Matching a required bulk modulus within a set of crystals that contain lithium

This search looked for a crystal among 13 crystals that contain lithium whose bulk modulus was 99 GPa to within 6 GPa. Each candidate was calculated separately with SevenNet-l3i5 in SevenNet.

Earlier calculations had already given formation energy for every candidate. These values are listed below.

| candidate | formation energy (eV/atom) |
|---|---|
| LiLa2TaO6 (P2_1/c) | -3.143 |
| Li2MgGeO4 (C2/m) | -2.115 |
| LiBiO3 (R-3c) | -1.184 |
| LiLaTi2O6 (P4/mmm) | -3.008 |
| LiSiBSe4 (I-4) | -0.517 |
| NaLiTa2O6 (R32) | -2.656 |
| LiNbO3 (R-3c) | -2.448 |
| Li2Au2Sn2Sb3As (Fmm2) | -0.219 |
| Sr4Li4Al3Sn (P3m1) | -0.183 |
| KLiTa2O6 (Fm-3m) | -2.614 |
| LiTaO3 (P4/mbm) | -2.623 |
| Li3AgH4F8 (R-3m) | -2.061 |
| LiIn3P2Te2 (P-4m2) | -0.436 |

Earlier results for crystals that contain lithium showed that those with a higher formation energy mostly had a lower bulk modulus. This guided the choice of candidates. The search began with LiSiBSe4, whose bulk modulus came out as 30 GPa. To bring the value up toward the target, Li3AgH4F8 was taken next for its lower formation energy of -2.061 eV/atom. The result was 42 GPa. Being too low, the value called for a crystal with a lower formation energy. LiLa2TaO6, at -3.143 eV/atom, was chosen and gave 100 GPa. This crystal was within the tolerance of the target, and the search ended after three runs.